Calculations with MACE-MPA-0 in MACE were used to find, among 8 crystals of three elements, one whose Debye temperature is 534.5 K, within 20.0 K. One candidate was calculated at a time. Earlier calculations have already provided the volume per atom of every candidate. These values are listed here:

| candidate | structure | volume per atom (Å³) |
|---|---|---|
| Sc2C3N6 | C2/m | 11.492 |
| CuPbS2 | P4/mmm | 20.888 |
| Ge3PbO8 | C2/m | 10.868 |
| Na2TeO3 | P-3 | 15.724 |
| YAs3O8 | Cm | 11.547 |
| MgHgS2 | R3m | 25.148 |
| B6P5N | P31m | 11.157 |
| Ti3Be2Ga | P-3m1 | 13.627 |

For crystals of three elements, a larger volume per atom has been found in earlier results to go mostly with a lower Debye temperature. The choice was guided by this.

The first candidate taken was CuPbS2, and its Debye temperature came out as 247.0 K. To bring the result up, Ti3Be2Ga was taken next, as its volume per atom of 13.627 Å³ is smaller. It gave 432.1 K. Too low, so the search moved to a smaller volume per atom, choosing Ge3PbO8 at 10.868 Å³. It gave 548.5 K. The tolerance is met, so this is the crystal that was being looked for.